Task: which of 10 crystals of space group I4/mmm has a density of 7.225 g/cm³, within 0.300 g/cm³? We calculate the density with r2SCAN in the unnamed code, one candidate at a time.

Below is the mean atomic mass of each candidate. These values are already known.

\begin{tabular}{lr}
\hline
candidate & mean atomic mass (u) \\
\hline
TaSi2 & 79 \\
TiAl3 & 32 \\
CaPd2Ge2 & 80 \\
ZrP3 & 46 \\
Ru & 101 \\
Mo & 96 \\
MoSi2 & 51 \\
Ga & 70 \\
BaAg2As2 & 101 \\
HfH2 & 60 \\
\hline
\end{tabular}

For crystals of space group I4/mmm, earlier results show that a higher mean atomic mass mostly goes with a higher density. We use this to pick the next candidate.

1. For ZrP3, the first candidate, the density is 4.694 g/cm³.
2. This falls short. We try Ga, with a higher mean atomic mass of 70 u. It gives 6.485 g/cm³.
3. A straight line through the last two results puts the target at a mean atomic mass of about 80 u. Of the crystals left, CaPd2Ge2 comes nearest, with 80 u. It gives 7.043 g/cm³.

This matches the target of 7.225 g/cm³. The search ends here.